# Screening crystals of space group R-3m that contain carbon for a set mean nearest-neighbour distance

We have 15 crystals of space group R-3m that contain carbon and want one with a mean nearest-neighbour distance of 2.059 Å, give or take 0.010 Å. Each candidate gets its own PET-OMAD-S calculation in UPET.

We already know the mean atomic mass for all candidates. Here are the values.

| candidate | mean atomic mass (u) |
|---|---|
| HfTa4C5 | 96.2 |
| Ti2CN | 30.4 |
| Hf2BC | 95.0 |
| TaNbCN | 75.0 |
| TiCrC2 | 31.0 |
| Zr4HfCN4 | 61.1 |
| Hf2C | 123.0 |
| Ti4C3N | 30.2 |
| AlB12C2 | 12.0 |
| ZrHfC2 | 73.4 |
| TaMoC2 | 75.2 |
| TaW2C | 140.2 |
| Ta3Al4C6 | 55.6 |
| ScNbC2 | 40.5 |
| ScTaC2 | 62.5 |

The search draws on a trend in earlier results for crystals of space group R-3m that contain carbon. Those with a higher mean atomic mass mostly show a larger mean nearest-neighbour distance.

1. The search starts with ZrHfC2. Its mean nearest-neighbour distance is 2.314 Å.
2. To bring the value down, we try AlB12C2, with a mean atomic mass of 12.0 u, which is lower. It returns 1.674 Å.
3. The last two results, joined by a straight line, suggest a mean atomic mass of about 48.9 u. Among those left, Ta3Al4C6 (55.6 u) fits best. Its result is 2.059 Å.

With that, the search finds its crystal and ends.